We ask at which biaxial strain in the (001) plane the in-plane stress of ZnGa2Se4 (I-4) reaches −1.36 GPa, within 0.10 GPa, and answer this with PBEsol calculations in VASP. Calculations are available only at the following settings: -2, -1, +1 and +2 %.

We begin at +2 %, where the calculation yields 1.10 GPa. The current value is too high, and the physics offers a clear guide here: more stretching needs more tensile stress. Following this, the search turns to +1 %, where the value is 0.58 GPa. The last two runs, joined by a straight line, point to roughly −2.7 %. At −2 %, the closest setting available, the value is −1.37 GPa. The value falls within the tolerance, and the search stops here, having used three runs.

Taken together, the runs described above are shown in the table that follows, in the order they were completed.

| strain (%) | in-plane stress (GPa) |
|---|---|
| 2 | 1.10 |
| 1 | 0.58 |
| −2 | −1.37 |